### Searching crystals that contain cobalt for a target net spin moment per atom

Among 11 crystals that contain cobalt, I want one whose net spin moment per atom is 0.18 μB, within 0.04 μB. I run r2SCAN in VASP 6.6.1, one candidate after another.

The density of states near the Fermi level of every candidate is already known from earlier calculations. I list them here.

```
candidate    structure  DOS within 0.2 eV of the Fermi level (states/eV per atom)
CoCu8           I4/mmm                                                        0.3
Mg2Fe3Co3C2      P-4m2                                                        0.6
CoPt2RuSi4          Pm                                                        0.2
CoRu         NiAs type                                                        1.2
CoPd3Ge2          Amm2                                                        0.5
AlCoCuIr          P3m1                                                        0.7
AlCoAgRu         F-43m                                                        0.7
Al4Co2NiIr        Pmmm                                                        0.3
CoCu3            Fm-3m                                                        0.4
FeCo3Ni3           R3m                                                        0.9
CoAg              R-3m                                                        0.5
```

My choice follows earlier results for crystals that contain cobalt, in which the net spin moment per atom is mostly larger where the density of states near the Fermi level is higher.

I begin with CoRu and get a net spin moment per atom of 1.12 μB. The result is above the target, so the next pick has a lower density of states near the Fermi level. That is Mg2Fe3Co3C2, with 0.6 states/eV per atom, and it gives 1.04 μB. That is above the target. Next is CoCu8, with a lower density of states near the Fermi level of 0.3 states/eV per atom. Result: 0.20 μB. This crystal fits, which ends the search.